# Setting the strain along [11-20] under uniaxial stress to obtain a given transverse strain for SrZn2Sb2 (P-3m1)

We ask at which strain along [11-20] under uniaxial stress the transverse strain of SrZn2Sb2 (P-3m1) reaches -0.458 % within 0.100 %, and answer this with SevenNet-l3i5 calculations in SevenNet. We compute this quantity only at -3, -1.5, +1.5 and +3 %.

At +3 %, the calculation yields -1.000 %. With the current value too low, we turn to -1.5 %, because a crystal that is stretched in one direction usually shrinks across it. This run yields 0.501 %.

A linear estimate from the last two runs puts the target near +1.4 %, so we run at +1.5 %, the closest available setting, and obtain -0.510 %. This result lies within the tolerance, and the search ends.